This entry looks for the strain along [110] under uniaxial stress at which RbF (rock salt) has a volume per atom of 20.433 Å³, within 0.009 Å³. The runs use LDA in Quantum ESPRESSO 7.5. Only -1, 0, +1 and +2 % can be used as settings.

At 0 %, the first result is 20.373 Å³.

So far the result is too low. Since stretching a crystal usually gives it more volume, the search moves to +1 %. The value there is 20.430 Å³.

This lies close enough to the target of 20.433 Å³. The search stops after two runs.